Target: a maximum zone-centre phonon frequency without LO shift of 429 cm⁻¹ ± 20 cm⁻¹. Candidates: 11 crystals of four elements. Method: PET-OMAD-S, UPET 0.3.1, one candidate per run. Values of mean nearest-neighbour distance from earlier calculations are given for all candidates in the table below.

```
candidate          mean nearest-neighbour distance (Å)
VW2CN2 (Amm2)                                     2.13
Al6GaBN8 (P-42m)                                  1.81
Sr6BiPN2 (Fm-3m)                                  2.75
Ti5NbAl2C4 (P3m1)                                 2.23
AlAg2Ru2As (P4mm)                                 2.49
Zn3BeSeS3 (P3m1)                                  2.25
Ga2InSbAs2 (P3m1)                                 2.53
Sc2InBN4 (R-3m)                                   2.13
Sc3GaIn3N7 (R3m)                                  2.24
ZrHfSi2O8 (C222)                                  1.83
Na4TiP2O9 (Cmme)                                  1.78
```

Earlier work on crystals of four elements shows that a larger mean nearest-neighbour distance is mostly found together with a lower maximum zone-centre phonon frequency without LO shift, and this is used to direct the search.

Na4TiP2O9 is calculated first, giving a maximum zone-centre phonon frequency without LO shift of 1147 cm⁻¹. The result exceeds the target. The next candidate therefore has a larger mean nearest-neighbour distance: Sr6BiPN2 (2.75 Å), which gives 429 cm⁻¹. This crystal meets the target of 429 cm⁻¹, which concludes the search after two runs.